## Search for a given ionisation energy among films with (10-10) faces

Among 12 films with (10-10) faces, one is sought whose ionisation energy equals 3.610 eV, to within 0.100 eV. Candidates are calculated one after another with HSE06, using the unnamed plane-wave code. Structural relaxation preceded these calculations and was performed with PBEsol. For each candidate the band gap is known from prior calculations, as set out below.

| candidate | crystal structure | film | band gap (eV) |
|---|---|---|---|
| In6PN5(10-10) | P31m | 5.5 Å | 1.475 |
| Al4SbAs3(10-10) | – | 14 Å, Sb at the surface | 1.200 |
| ScGaN2(10-10) | R-3m | 5.4 Å | 1.785 |
| ZnSnF6(10-10) | R-3 | 7.6 Å | 4.287 |
| Al4As3N(10-10) | – | 14 Å, N at the surface | 1.628 |
| Sr3P2(10-10) | P-3m1 | 8.8 Å | 0.306 |
| CdO(10-10) | wurtzite | 15.7 Å | 1.175 |
| Sc2InN3(10-10) | P-3m1 | 11.2 Å | 0.818 |
| SiC(10-10) | wurtzite | 13.3 Å, H-capped | 3.543 |
| Al2Ga3InSb6(10-10) | P31m | 6.6 Å | 1.003 |
| ScInN2(10-10) | R-3m | 3.8 Å | 1.240 |
| AlAs(10-10) | – | 14 Å, As at the surface | 2.114 |

The choice of candidates rests on earlier findings for films with (10-10) faces, according to which their band gaps and ionisation energies mostly increase together. The first calculation concerns Sc2InN3(10-10) and yields an ionisation energy of 4.002 eV. This result is too high, so a crystal with a smaller band gap is taken next: Sr3P2(10-10), whose band gap is 0.306 eV. It gives 3.657 eV. This crystal thus satisfies the condition of the search, which ends here.